At which shear strain between [100] and [001] does the band gap of CrCuSnS4 (Imma) reach 0.347 eV, within 0.006 eV? Runs with PBEsol in VASP 6.6.1 answer this. The available settings are 0, +1.5, +3 and +4.5 %. No other setting can be run.

First, 0 %: the run gives 0.416 eV. The search began at the limit of the available settings, and the result there was too high. With only one direction left open, the next run took +1.5 % and returned 0.388 eV. Drawing a straight line through the last two results puts the target near +3.7 %. The run at +3 %, the nearest setting, gives 0.346 eV. This is within the tolerance. The search is complete after three runs.